**Setting the mean nearest-neighbour distance of Ni2Cu3Ag (Pm) through the biaxial strain in the (001) plane**

This workflow searches for the biaxial strain in the (001) plane that brings the mean nearest-neighbour distance of Ni2Cu3Ag (Pm) to 2.522 Å (tolerance 0.001 Å). Each run is a PET-OMat-S calculation in UPET. The permitted settings are fixed at -1.2, 0, +1.2 and +2.4 %, and no other values can be requested.

The search begins with a run at 0 %. The result is 2.518 Å. At this point the result is too low. It is known that stretching a crystal usually moves its atoms apart, so the search moves to +2.4 %, obtaining 2.524 Å. Drawing a straight line through the two most recent points suggests about +1.6 %. The closest setting that can be used is +1.2 %, yielding 2.522 Å. The result is close enough to 2.522 Å, and the search stops here after three runs.

The table below lists every run described above, in the order in which it was carried out.

| strain (%) | mean nearest-neighbour distance (Å) |
|---|---|
| 0 | 2.518 |
| 2.4 | 2.524 |
| 1.2 | 2.522 |